Pressure as a control on the volume per atom of AlGaSe5 (I-4)

Which pressure gives AlGaSe5 (I-4) a volume per atom of 23.697 Å³, within 0.070 Å³, is the question here, and calculations with r2SCAN in the unnamed plane-wave code settle it. We restrict the runs to 0, 0.5, 1, 1.5 and 2 GPa, and no intermediate settings are computed.

At 0 GPa, the first calculation yields 25.276 Å³. The current result is too high, and pressure lowers the volume per atom. The next run therefore uses 0.5 GPa and yields 24.752 Å³. The two most recent runs define a straight line that meets the target at about 1.51 GPa. The run at 1.5 GPa, the nearest available setting, gives 23.913 Å³. The last step goes the right way but not far enough, so the next run moves further, to 2 GPa, and gives 23.566 Å³. The target of 23.697 Å³ falls between the results for 1.5 GPa and 2 GPa, and no setting lies between these two. Neither result is within the tolerance. The best available choice is 2 GPa, with 23.566 Å³, while a straight line between the two results reaches the target at about 1.81 GPa.